### Finding the biaxial strain in the (0001) plane that gives Zn3Ag (P-6m2) a target volume per atom

We look for the biaxial strain in the (0001) plane at which Zn3Ag (P-6m2) has a volume per atom of 16.088 Å³, within 0.030 Å³, and run PBE calculations in Quantum ESPRESSO 7.5 to find it. The data set contains runs at 0, +1.2, +2.4 and +3.6 % only.

A first run at 0 % returns 15.583 Å³.

The value so far is too low. Since stretching a crystal usually gives it more volume, the search moves to +2.4 %, which gives 16.074 Å³.

This value falls within the tolerance of the target, so the search ends here after two runs.